The aim is to find, among 8 crystals with the fcc structure, one with a product of resistivity and mean free path of 4.3 ×10⁻¹⁶ Ω m², within 0.2 ×10⁻¹⁶ Ω m². We calculate the product of resistivity and mean free path for one candidate at a time with SCAN in VASP.

The volume per atom of every candidate is already known from earlier calculations:

```
candidate	volume per atom (Å³)
Pd	14.758
Rh	13.485
Pb	30.882
Al	16.055
Ag	16.943
Au	17.080
Pt	14.787
Ca	42.710
```

Since earlier results for crystals with the fcc structure show a larger volume per atom mostly going with a larger product of resistivity and mean free path, the search follows that pattern when choosing candidates.

A first calculation for Ag gives a product of resistivity and mean free path of 8.4 ×10⁻¹⁶ Ω m².

That is too high, so next comes a crystal with a smaller volume per atom: Rh, at 13.485 Å³. It gives 3.3 ×10⁻¹⁶ Ω m².

Going by a linear estimate through the last two results, the target needs a volume per atom of about 14.163 Å³. Next is Pd, closest at 14.758 Å³, which gives 4.4 ×10⁻¹⁶ Ω m².

That matches the target of 4.3 ×10⁻¹⁶ Ω m², so the search ends here.